Progress report: biaxial strain in the (111) plane and the maximum zone-centre phonon frequency without LO shift of CaF2 (fluorite)

The question for CaF2 (fluorite) is at which biaxial strain in the (111) plane its maximum zone-centre phonon frequency without LO shift reaches 340.7 cm⁻¹, within 0.7 cm⁻¹. I am answering it with LDA calculations in the unnamed code. I have set up calculations at -1, -0.5, 0, +0.5 and +1 % only. Settings between these values are not possible.

My first calculation was at +1 %. The result is 336.1 cm⁻¹. First run: extreme setting, value too low. Remaining settings lie on one side. Run at 0 % gives 339.0 cm⁻¹.

Drawing a straight line through the last two results, I estimate the target at roughly -0.59 %. I ran the closest available setting, -0.5 %, and got 342.5 cm⁻¹. No setting meets the tolerance. The target of 340.7 cm⁻¹ lies between the results for -0.5 % and 0 %, which are neighbours among the available settings, but neither result is close enough. The closer of the two is 0 %, at 339.0 cm⁻¹. A straight line between the two results reaches the target at about -0.24 %.